### Effect of biaxial strain in the (0001) plane on the mean nearest-neighbour distance of GeSn2Te2Se (P3m1), with a target value in view

At which biaxial strain in the (0001) plane does the mean nearest-neighbour distance of GeSn2Te2Se (P3m1) reach 2.918 Å, within 0.001 Å? I answer this with PBEsol calculations in GPAW 26.7.0. Runs are available at -0.5, 0, +0.5 and +1 % and at no other settings.

I start at +0.5 % and obtain 2.932 Å. My current result is too high, and stretching a crystal usually moves its atoms apart. I therefore chose 0 % and obtained 2.926 Å. A linear estimate from the two latest runs gives about -0.67 %. The closest setting I can use is -0.5 %. It gives 2.919 Å. It matches the target of 2.918 Å within the tolerance. Search complete.